This section describes a search: at which thickness of a film with (11-20) faces does the density of states near the Fermi level of NbN (WC type) come to 0.557 states/eV per atom, within 0.002 states/eV per atom? The calculations were done with PBE, using SIESTA 5.4.2. Structural relaxation was done beforehand with PBEsol. The choice is limited to 5.9, 7.3, 8.8 and 10.3 Å. Runs at other settings are not possible.

At 10.3 Å, the first calculation gives 0.459 states/eV per atom. Since the first run, at the very edge of the range, fell short of the target, the search could only move one way. The run at 7.3 Å followed and returned 0.557 states/eV per atom. That is close enough to the target of 0.557 states/eV per atom, and the search stops after two runs.